Goal: a longitudinal speed of sound of 10.93 km/s, within 0.20 km/s, among 11 crystals that contain carbon. One candidate per run, calculated with PBE in Quantum ESPRESSO.

Known mean atomic mass for all candidates:

| candidate | mean atomic mass (u) |
|---|---|
| SiPbC2 (I-42d) | 64.83 |
| La3AlC (Pm-3m) | 91.14 |
| NbC (zinc blende) | 52.46 |
| TiC (rock salt) | 29.94 |
| Sc3PbC (Pm-3m) | 70.82 |
| HfC (rock salt) | 95.25 |
| SiC (NiAs type) | 20.05 |
| SiSnC2 (I-42d) | 42.70 |
| ZrC (rock salt) | 51.62 |
| Si4GeC3 (P-43m) | 27.63 |
| Nb2MoCN2 (P-6m2) | 53.63 |

Among crystals that contain carbon, earlier results show that a higher mean atomic mass mostly goes with a lower longitudinal speed of sound. This guides the choice of candidates.

ZrC comes first and gives 8.20 km/s. Next, with a lower mean atomic mass: SiC (20.05 u), giving 10.80 km/s. This crystal is the match, found after two runs.